The mean nearest-neighbour distance of SnSe2 (CdI2 type) should come to 2.780 Å, within 0.002 Å. The question is which biaxial strain in the (0001) plane achieves this, and PBE+D3(BJ) calculations in CP2K 2026.2 settle it. The calculations could be run only at -1.2, 0, +1.2 and +2.4 %.

The first run, at 0 %, gives 2.752 Å.

So far the value is too low. Physics tells us that stretching a crystal usually moves its atoms apart. That points the search toward +2.4 %. The run there gives 2.779 Å.

This meets the target closely enough, and the search ends.